Searching among crystals of two elements for a target formation energy

Which of these 10 crystals of two elements has a formation energy of −3.2051 eV/atom, within 0.0200 eV/atom? To answer that, the candidates were calculated one at a time with MACE-MPA-0 in MACE 0.3.16.

The table below lists the mean nearest-neighbour distance for each candidate, as known from earlier calculations.

| candidate | mean nearest-neighbour distance (Å) |
|---|---|
| CoNi4 (C2/m) | 2.48 |
| Cr2N (P-31m) | 1.92 |
| CoRh (C2/m) | 2.57 |
| Ti3Al (P6_3/mmc) | 2.83 |
| ZrC (R3m) | 2.17 |
| TiO2 (I4_1/amd) | 1.96 |
| TcW3 (Pm-3n) | 2.56 |
| ZrCu (CsCl type) | 2.83 |
| Al3In (Cu3Au type) | 2.99 |
| Mg2Zn (P-6m2) | 2.92 |

Earlier results for crystals of two elements show that those with a larger mean nearest-neighbour distance mostly have a higher formation energy. That gives a sensible way to choose which candidate to try.

I started with TcW3, which gives 0.0653 eV/atom. The result is above the target. I therefore moved to a crystal with a smaller mean nearest-neighbour distance, namely TiO2 (1.96 Å), which gives −3.2089 eV/atom. This crystal is the answer, since its result is within the tolerance of the target.